### Biaxial strain in its plane needed for a chosen band gap in As2SeS2 (single layer)

Which biaxial strain in its plane brings the band gap of As2SeS2 (single layer) to 2.02 eV within 0.01 eV? Runs with PBE in VASP answer this. We can only run the calculations at -2, -1, 0, +1 and +2 %.

The first run, at -2 %, gives 1.91 eV.
After a first run at the end of the range that came out too low, only one direction is left. 0 % gives 1.99 eV.
The linear estimate is about +0.8 %. We use +1 %, the nearest setting, and obtain 2.02 eV.
That matches 2.02 eV within the tolerance, and the search is done.